## Lattice parameter c of Cd3Te2Se (P3m1) as a function of pressure

The task is to determine the pressure at which the lattice parameter c of Cd3Te2Se (P3m1) reaches 10.6371 Å, within 0.0200 Å. This is addressed by calculations with PBEsol+D3(BJ) in GPAW. Only the following settings can be evaluated: 0, 1.5, 3, 4.5 and 6 GPa.

The starting point is 0 GPa. The result there is 10.8378 Å.

The value so far is too high. Since pressure usually shortens the lattice parameters, the next run uses 3 GPa, which gives 10.6430 Å. The result is close enough to the target, and the search stops after two runs.